Search among 12 crystals that contain hafnium for one with a basal-plane Drude plasma energy of 1.84 eV, with a tolerance of 0.20 eV. The basal-plane Drude plasma energy of each candidate is calculated in turn, with r2SCAN in the unnamed code.

Earlier calculations already give the volume per atom of every candidate, listed below.

```
candidate  structure  volume per atom (Å³)
Hf2AlCu       P4/mmm                 17.48
Zr2HfN3        P-3m1                 11.91
HfTaVC2          R3m                 12.48
Hf2TiCN2        P3m1                 11.24
Zr2HfN3       I4/mmm                 11.91
Hf2CO            R3m                 15.28
Hf2Ni         I4/mcm                 17.72
ZrHfC2         P-6m2                 12.74
HfTaC           P3m1                 14.90
HfTaN2         P-3m1                 11.35
Hf2TaC2N        P3m1                 11.78
HfNiRuSi2      I-4m2                 14.25
```

Among crystals that contain hafnium, a larger volume per atom has mostly gone with a lower basal-plane Drude plasma energy in earlier results, so the choice is made with that in mind.

HfTaC is calculated first and gives 4.53 eV.

Above target, so the next pick is Hf2Ni, whose volume per atom, 17.72 Å³, is larger. Result: 1.88 eV.

Found it. This crystal meets the tolerance after two runs.